For PtGe (Pnma), the biaxial strain in the (001) plane was varied to bring the mean nearest-neighbour distance to 2.4897 Å, within 0.0008 Å. Each run was a PBEsol calculation in GPAW. For this question, the available settings were -0.8, 0, +0.8 and +1.6 %, and each run used one of these values.

A first run was made at 0 %. It gave 2.4873 Å. At this point the value was too low. From physics, stretching a crystal usually moves its atoms apart. Following this, +1.6 % was run next and gave 2.4950 Å.

A straight line through the last two runs reached the target at about +0.50 %. The nearest available setting was +0.8 %, which gave 2.4914 Å. In the end no available setting worked. The target, 2.4897 Å, was between the values from 0 % and +0.8 %, and both missed the tolerance. The best of these was +0.8 % at 2.4914 Å. A linear fit between the two results suggested about +0.47 %.